## Finding the biaxial strain in the (001) plane at which SnO2 (rutile) reaches a target minimum optical phonon frequency

Using GPAW with PBE, we search for the biaxial strain in the (001) plane that gives SnO2 (rutile) a minimum optical phonon frequency of 127.3 cm⁻¹, accepting any result within 0.4 cm⁻¹ of this value. Runs are available at 0, +0.5, +1 and +1.5 % and at no other setting.

At 0 %, the starting point of the search, the result is 118.4 cm⁻¹. With the first run placed at the outermost setting and its result below the target, every remaining candidate lies on one side. The next step is +0.5 %, and it gives 121.5 cm⁻¹. Fitting a straight line to the last two results suggests a setting of about +1.44 %. The run at +1.5 %, which is closest to this estimate, gives 127.2 cm⁻¹. With this value inside the tolerance, the search is complete after three runs.